Question: what share of Ru replaced by Os gives TaRu (Imma) a lattice parameter a of 5.421 Å, within 0.002 Å? Runs at several settings with PBEsol in VASP answer it. Only the following settings can be run: 0, 25, 50, 75 and 100 %.

Starting at 50 %, the value comes out as 5.398 Å. This is too low, and one run does not show which way to go, so a second run is made at 75 %. It gives 5.410 Å. The linear estimate from the last two runs is about 98 %. The nearest setting that can be used is 100 %. It gives 5.421 Å. With this, the target 5.421 Å is met within the tolerance. The search is complete.

The runs made so far are gathered in the following table, in order.

| share replaced (%) | a (Å) |
|---|---|
| 50 | 5.398 |
| 75 | 5.410 |
| 100 | 5.421 |